**Finding the pressure that gives CdF2 (fluorite) the entropy at 298 K we want**

For CdF2 (fluorite), we look for the pressure that brings the entropy at 298 K to 26.06 J/(K·mol of atoms), within 0.20 J/(K·mol of atoms). Each run uses PBEsol in VASP. We can only run calculations at 0, 2.5, 5 and 10 GPa, so those are the settings we have to work with.

Our first try is at 0 GPa, and it comes out at 27.79 J/(K·mol of atoms). Starting at an end of the range, we get a value that is too high. That leaves one direction to search in. 2.5 GPa comes next and gives 26.81 J/(K·mol of atoms). We take a linear estimate through the last two runs: about 4.4 GPa. The nearest available setting, 5 GPa, gives 25.98 J/(K·mol of atoms). We now hit 26.06 J/(K·mol of atoms) within the tolerance, which finishes the search after three runs.